Using PBEsol in VASP 6.6.1, we look for the biaxial strain in the (001) plane at which the volume per atom of B7PN6 (I-4m2) equals 6.550 Å³ to within 0.010 Å³. Keep in mind that calculations are available only at 0, +0.75, +1.5 and +2.25 %, so the answer has to be one of these settings.

We start at +1.5 % and obtain 6.691 Å³.

So far the result is too high. Recall that stretching a crystal usually gives it more volume. Following that, we try 0 % next and obtain 6.555 Å³.

The result lies within the tolerance, and we are done.